Finding the thickness of a film with (101) faces that gives NiMo2 (I4/mcm) a chosen work function

The task: find the thickness of a film with (101) faces at which the work function of NiMo2 (I4/mcm) comes to 4.553 eV, within 0.006 eV. The runs use r2SCAN in VASP 6.6.1. For this search, the available settings are 3.7, 5.5, 7.4 and 9.2 Å. Values in between cannot be calculated.

First try: 9.2 Å. This gives 4.571 eV. The first run used the setting at one end of the range. Its result was too high. Only settings on one side remain, so 5.5 Å comes next. It gives 4.525 eV. Between 5.5 Å and 9.2 Å the target is crossed. So the next run is at 7.4 Å. It gives 4.557 eV. This is within the tolerance. The search ends.